Which of 10 crystals of space group R3 has a band gap of 2.95 eV, within 0.20 eV? The band gap is calculated with PBE in Quantum ESPRESSO 7.5, one candidate at a time. The formation energy of each candidate is known from earlier calculations. The values are listed below.

```
candidate	formation energy (eV/atom)
Fe4Co3	0.0584
ScAl5N6	-1.3962
MgTeO	-1.2084
Li2TaAsO6	-2.0513
Ta3Co2WMo3	0.0931
LaSc2AlO6	-3.2593
Ag6BiSbSe6	-0.1457
AlGa2N3	-0.7625
Co3Ni3RuGe	0.1350
NbCuWO6	-1.9753
```

Earlier results for crystals of space group R3 show that those with a higher formation energy mostly have a smaller band gap. This guides the choice of candidate.

First comes LaSc2AlO6. Its result is 4.21 eV. This is too high. So a crystal with a higher formation energy is next: Li2TaAsO6, with a formation energy of −2.0513 eV/atom. It gives 2.93 eV. This meets the target of 2.95 eV, so the search ends here.